The aim is to find the shear strain between [110] and [001] that brings the Fermi velocity of V2CrFe (Heusler) to 3.376 ×10⁵ m/s within 0.008 ×10⁵ m/s, using r2SCAN calculations performed in the unnamed code. The available runs are restricted to the settings 0, +1.5, +3 and +4.5 %.

The initial run is made at 0 % and gives 3.466 ×10⁵ m/s.

Because the initial run was made at the extreme setting and its value was too high, the search could continue in one direction only. At +1.5 % the value is 3.428 ×10⁵ m/s.

A linear estimate from the last two runs places the target near +3.6 %. The closest setting available, +3 %, yields 3.375 ×10⁵ m/s.

The value is within the tolerance of the target, so the search stops here, after three runs in total.